Task: find the biaxial strain in the (110) plane at which V (bcc) has a product of resistivity and mean free path of 3.420 ×10⁻¹⁶ Ω m² ± 0.005 ×10⁻¹⁶ Ω m², using PBEsol in the unnamed code. The available settings are -0.75, 0, +0.75 and +1.5 %, and no others.

At 0 %, the first result is 3.375 ×10⁻¹⁶ Ω m².

That is too low, and one run does not show which way to go, so a second run follows at +1.5 %: 3.422 ×10⁻¹⁶ Ω m². The result is close enough to 3.420 ×10⁻¹⁶ Ω m², and the search ends here.